We want the biaxial strain in its plane at which ZrTe2 (single layer) has a mean nearest-neighbour distance of 2.867 Å, give or take 0.001 Å, and find it with PBEsol in GPAW 26.7.0. Only the settings -1.5, -0.75, 0, +0.75 and +1.5 % are available for runs.

Starting at 0 %, the result is 2.877 Å. So far the result is too high, and we know that stretching a crystal usually moves its atoms apart. That points to −0.75 % as the next setting. It gives 2.872 Å.

A straight line through the last two runs reaches the target at about −1.50 %. The nearest available setting is −1.5 %, which gives 2.868 Å. The result lies within the tolerance, which ends the search after three runs.